Sought: a crystal among 16 point defects in crystals that contain tungsten with a change in volume per atom of 1.43 %, to within 0.20 %. Calculations use rev-vdW-DF2 in Quantum ESPRESSO, one candidate after another. Earlier calculations supply the distance to the site's neighbours for all candidates, which are listed here.

```
candidate   crystal structure                                                                defect  mean distance to neighbours (Å)
W4Te5S3                    Pm                                                                25% Ta                             2.76
NbWMo2Se8               P-6m2                                            As-doped, cell of 36 atoms                             2.55
WMoSe4                  P-3m1                                            Nb-doped, cell of 36 atoms                             2.58
WTeSe                   P-6m2                                                              12.5% Ta                             2.78
TaWSe4                  P-6m2                                            Br-doped, cell of 24 atoms                             2.69
WMoTe2SeS                P3m1                                            As-doped, cell of 24 atoms                             2.53
W2Mo2Te3S5               P3m1                                            As-doped, cell of 36 atoms                             2.59
NbWSe4                  P-3m1                                            Ta-doped, cell of 36 atoms                             2.59
WMoTe4                  P-6m2  Bi-doped, −1.5% biaxial strain in the (0001) plane, cell of 24 atoms                             3.05
NbWTe2S2                P-6m2                                                                 25% P                             2.45
Ti2WMoTe8                P3m1                                             I-doped, cell of 36 atoms                             2.83
TaWTe2Se2                P3m1                         25% N, +2% biaxial strain in the (0001) plane                             2.14
W3MoSe8                 P-6m2                                            Sb-doped, cell of 36 atoms                             2.75
WMoTe3S                  P3m1                                            Cl-doped, cell of 24 atoms                             2.57
TiWSe4                  P-6m2                                            Sc-doped, cell of 24 atoms                             2.65
TaWS4                   P-6m2                                            Br-doped, cell of 24 atoms                             2.67
```

Earlier results for point defects in crystals that contain tungsten show that those with a larger distance to the site's neighbours mostly have a larger change in volume per atom, and this guides the choice.

1. The first candidate is Ta-doped NbWSe4, and its change in volume per atom comes out as 0.61 %.
2. Since the value is too low, Br-doped TaWS4 follows, with its larger distance to the site's neighbours of 2.67 Å. The result is 1.41 %.

This crystal is the one that was looked for, so the search ends here.